Finding a wanted volume per atom among crystals of space group I-4m2

The task is to find, among 13 crystals of space group I-4m2, one with a volume per atom of 14.67 Å³, to within 0.80 Å³. Each candidate needs its own PW91 calculation in SIESTA.

Here is the known mean atomic mass of each candidate.

\begin{tabular}{lr}
\hline
candidate & mean atomic mass (u) \\
\hline
Sc5In2N7 & 39 \\
CdHg4Se5 & 131 \\
GeSb2Se4 & 90 \\
GeBiSbTe4 & 131 \\
Si9Pb & 46 \\
Al3Sb2P & 59 \\
Al3P2N & 26 \\
Li2MnCoO4 & 24 \\
Al3Sb2As & 67 \\
Al3Sb2N & 56 \\
Al3As2N & 41 \\
CdHg4Te5 & 155 \\
GeSb2S4 & 63 \\
\hline
\end{tabular}

Among crystals of space group I-4m2, those with a higher mean atomic mass mostly have a larger volume per atom in earlier results, and this guides our choice.

The first candidate is Al3As2N, and its volume per atom comes out as 18.47 Å³.

Since the value exceeds the target, Li2MnCoO4 comes next, with a lower mean atomic mass of 24 u. It gives 8.50 Å³.

From a linear estimate, the target sits at a mean atomic mass of about 35 u. Sc5In2N7, with 39 u, is the nearest candidate left and gives 15.10 Å³.

The value is close enough to 14.67 Å³, so this crystal is the answer.